I want to find which of 14 crystals of space group Pm that contain arsenic has a minimum direct gap of 0.35 eV, within 0.04 eV. I calculate the minimum direct gap one candidate at a time with PBEsol in Quantum ESPRESSO. Below is the mean nearest-neighbour distance of each candidate, taken from earlier calculations.

| candidate | mean nearest-neighbour distance (Å) |
|---|---|
| Al4As3P | 2.415 |
| AlIn3As3P | 2.507 |
| Y2GaAsN4 | 2.003 |
| YAlGa2As4 | 2.483 |
| AlGa7As5P3 | 2.393 |
| AlGa3SbAs3 | 2.477 |
| Al3InAs3P | 2.442 |
| Ga4As3P | 2.404 |
| Al2GaInAs3P | 2.435 |
| Al3InAs4 | 2.472 |
| Al4Sb2AsP | 2.467 |
| Al2Ga2As3P | 2.411 |
| AlGaAsP | 2.392 |
| Al4SbAs2P | 2.440 |

In earlier results for crystals of space group Pm that contain arsenic, the mean nearest-neighbour distance and the minimum direct gap mostly move in opposite directions, with a larger mean nearest-neighbour distance usually meaning a smaller minimum direct gap. This guides my choice. Starting with Ga4As3P, I obtain a minimum direct gap of 0.68 eV. That is too high, so I take a crystal with a larger mean nearest-neighbour distance: AlIn3As3P, with 2.507 Å. It gives 0.29 eV. The last two results define a straight line that reaches the target at a mean nearest-neighbour distance of about 2.491 Å. Of the candidates not yet calculated, YAlGa2As4 (2.483 Å) is closest, and its result is 0.35 eV. So this is the one, found after three runs.